Among 11 crystals that contain zinc, we look for one whose elastic constant C33 is 69 GPa, give or take 9 GPa, using SevenNet-l3i5+D3(BJ) in SevenNet to calculate one candidate after another.

Earlier calculations give the formation energy of each candidate, as listed below.

| candidate | formation energy (eV/atom) |
|---|---|
| ZnSiN2 (R3m) | −0.624 |
| Zn2AlAgS4 (I-42m) | −0.841 |
| Zn3In2Te6 (P3m1) | −0.297 |
| MgZn5O6 (R3) | −1.661 |
| ZnSnO3 (R3m) | −1.455 |
| ZnSnSe2 (R3m) | −0.380 |
| Zn2GeSnO6 (R3) | −1.581 |
| HfTiZn2O6 (R3) | −2.533 |
| ScZnInO4 (R3m) | −2.230 |
| TiZn2PbO6 (R3) | −1.731 |
| Zn3AlGaO6 (R3m) | −1.904 |

Within crystals that contain zinc, earlier results link a higher formation energy to a lower elastic constant C33 in most cases. That link steers the choice.

Calculated first, Zn2AlAgS4 yields an elastic constant C33 of 92 GPa.

The result lies above the target. We move to a crystal with a higher formation energy, ZnSiN2 (−0.624 eV/atom), and get 386 GPa.

Contrary to the rule of thumb, ZnSiN2 lands further from the target, a sign that formation energy alone does not decide the outcome. We go on. Since the result is too high, the search turns to Zn3In2Te6, whose formation energy is higher at −0.297 eV/atom. Its result is 70 GPa.

That matches the target of 69 GPa within the tolerance, so the search ends with this crystal.